To find the biaxial strain in the (0001) plane at which SiGe (P3m1) has a maximum zone-centre phonon frequency without LO shift of 409.7 cm⁻¹ (within 1.0 cm⁻¹), I did a series of PBEsol runs with GPAW. Bear in mind that the only settings available for runs are 0, +1.5, +3 and +4.5 %.

Starting at +4.5 %, I obtained 385.3 cm⁻¹. The opening run took the setting at one limit of the range and fell short. Every remaining candidate therefore lay on one side, and +1.5 % came next, giving 404.2 cm⁻¹.

A straight line through the last two runs reaches the target at about +0.6 %. The nearest available setting is 0 %, which gave 409.5 cm⁻¹. That falls within the tolerance, so no further runs were needed.

I've listed every run below in the order it was carried out.

\begin{tabular}{lr}
\hline
strain (\%) & max. phonon at Γ, no LO shift (cm⁻¹) \\
\hline
4.5 & 385.3 \\
1.5 & 404.2 \\
0 & 409.5 \\
\hline
\end{tabular}